The question is at which pressure the volume per atom of Ge (diamond) comes to 21.2 Å³ to within 0.1 Å³. It is answered by calculations with PBEsol in VASP 6.6.1. No setting other than 0, 1.5, 3, 4.5 and 6 GPa can be used in the runs.

The first run is made at 0 GPa and gives 22.8 Å³. The current result is too high. It is known that pressure lowers the volume per atom, so the search moves to 3 GPa, where the value is 21.9 Å³. On a linear estimate the target lies at about 5.3 GPa. Of the settings available, 6 GPa is nearest. It gives 21.2 Å³. This meets the target of 21.2 Å³: at 6 GPa the result is 21.2 Å³, after three runs in all.

Each of the runs described is set out in the table that follows, in the order performed.

| pressure (GPa) | volume per atom (Å³) |
|---|---|
| 0 | 22.8 |
| 3 | 21.9 |
| 6 | 21.2 |